**The Debye temperature across crystals of three elements and the choice of a candidate**

We search 14 crystals of three elements for a crystal with a Debye temperature of 284.1 K, accepting deviations up to 20.0 K. Each candidate is calculated separately with HSE06 in the unnamed code. The candidates are listed below together with their mean atomic mass, which is known beforehand.

```
candidate              mean atomic mass (u)
CuPd2Sn (P4/mmm)                       98.8
NiPt2Sn (P4/mmm)                      141.9
VNi4Mo (Pmmm)                          63.6
Al2HgTe4 (P-42m)                      109.3
ScSiO (R-3m)                           29.7
InNiSn (half-Heusler)                  97.4
TaV3C4 (Pm-3m)                         47.7
VMo2N3 (R32)                           47.5
AlGaSe5 (I-4)                          70.2
HfV3C4 (Pm-3m)                         47.4
Nb2PtSi2 (Immm)                        87.4
VCo2Si2 (I4/mmm)                       45.0
MgZnS2 (P3m1)                          38.5
TiAl5Ir (P4/mmm)                       53.6
```

The choice of candidate follows a trend seen in earlier results for crystals of three elements: where the mean atomic mass is higher, the Debye temperature is mostly lower. As the first candidate we take VMo2N3. Its Debye temperature comes out at 824.8 K. To bring the value down toward the target, a crystal with a higher mean atomic mass is chosen next: Al2HgTe4, at 109.3 u, which gives 185.4 K. By a straight line through the last two results, the target lies near a mean atomic mass of 99.8 u. CuPd2Sn comes closest among the rest (98.8 u) and gives 288.6 K. This crystal thus meets the target within the tolerance, which concludes the search after three runs.